## Finding the biaxial strain in the (0001) plane that gives Si3C (R3m) the wanted mean nearest-neighbour distance

The question was at which biaxial strain in the (0001) plane the mean nearest-neighbour distance of Si3C (R3m) reached 2.0195 Å, within 0.0010 Å. I answered it with calculations using PBE in VASP 6.6.1. I was limited to runs at -2.4, -1.2, 0, +1.2 and +2.4 %, so no intermediate settings were tried.

The first run, at 0 %, gave 2.0303 Å.

The result so far was too high, and stretching a crystal usually moves its atoms apart. That pointed to −2.4 % as the next setting, which gave 2.0201 Å. That was within the tolerance of the target, so the search stopped there.